We seek the biaxial strain in the (0001) plane at which Co2Ru4WMo (P-6m2) has a strain normal to the plane of -1.081 %, to within 0.100 %. The strain normal to the plane is calculated with PBE using VASP 6.6.1. Consider only -2, -1, +1 and +2 %, since runs at any other setting are not possible here.

At -2 %, the calculation yields 1.378 %. The current result is too high. It is known that a crystal that is stretched in a plane usually gets thinner across it. The search therefore moves to +1 %, which gives -0.689 %. Drawing a straight line through the last two results puts the target near +1.6 %. The closest setting available is +2 %. It gives -1.371 %. The search ends without a setting that meets the target -1.081 %. The results for the neighbouring settings +1 % and +2 % bracket it, yet both lie outside the tolerance. Setting +2 % comes closest, with -1.371 %. By linear interpolation, the target would be reached at about +1.6 %.

For reference, every run is collected in the following table, in order of execution.

```
strain (%)  normal strain (%)
-2                      1.378
1                      -0.689
2                      -1.371
```